The question is which of 8 crystals of space group I4_1/amd has a density of 8.186 g/cm³, within 0.200 g/cm³. The density was calculated for one candidate at a time, with PBE in VASP 6.6.1. The mean atomic mass of each candidate is already known and is listed below.

<table>
<tr><th>candidate</th><th>mean atomic mass (u)</th></tr>
<tr><td>Sr4ZrPt</td><td>106.13</td></tr>
<tr><td>SnS3</td><td>53.72</td></tr>
<tr><td>Ta2Br</td><td>147.27</td></tr>
<tr><td>Nb</td><td>92.91</td></tr>
<tr><td>DyAgH2</td><td>68.10</td></tr>
<tr><td>Mg2Be</td><td>19.21</td></tr>
<tr><td>Tb2GeO</td><td>101.62</td></tr>
<tr><td>RuC2</td><td>41.70</td></tr>
</table>

Earlier results for crystals of space group I4_1/amd show that those with a higher mean atomic mass mostly also have a higher density, and this is used to guide the choice of candidates.

The calculation for Tb2GeO, the first candidate, gives 8.404 g/cm³. The value is too high. Moving to a lower mean atomic mass, the next candidate was Nb, with 92.91 u, and it gave 8.052 g/cm³. The result agrees with 8.186 g/cm³, which identifies this crystal as the one sought.